### A crystal with a wanted bulk modulus among crystals of space group Pm-3m

Among 11 crystals of space group Pm-3m, we search for one with a bulk modulus of 127.81 GPa within 9.00 GPa, calculating each candidate separately with PBEsol in VASP. Earlier calculations give the following values of mean nearest-neighbour distance for the candidates.

```
candidate	mean nearest-neighbour distance (Å)
SrCd3O4	2.408
Fe3NiN	2.010
Ca3SbN	2.605
Co3PbN	2.089
Zr3HfN4	2.269
Ti4CN3	2.113
Li3AgF4	2.245
Na8SeS3	2.832
Mg8Ge3Pb	2.792
MgNi3C	2.043
La4TeS3	2.990
```

To guide the choice, we use a trend from earlier results for crystals of space group Pm-3m: those with a larger mean nearest-neighbour distance mostly have a lower bulk modulus.

Starting with MgNi3C, the calculation gives a bulk modulus of 192.75 GPa. Too high, then. Next is Zr3HfN4, whose mean nearest-neighbour distance of 2.269 Å is larger, and it yields 274.79 GPa. Contrary to expectation, Zr3HfN4 takes us further from the target, a sign that mean nearest-neighbour distance is not all that counts. We continue searching. To bring the result down, the search picks a crystal with a larger mean nearest-neighbour distance: Mg8Ge3Pb (2.792 Å). It gives 49.22 GPa. Drawing a straight line through the last two points suggests a mean nearest-neighbour distance of roughly 2.610 Å. We take Ca3SbN, with 2.605 Å, and obtain 62.30 GPa. To bring the value up, the next candidate has a smaller mean nearest-neighbour distance: SrCd3O4 (2.408 Å). It returns 126.08 GPa. With this crystal the search ends after five runs.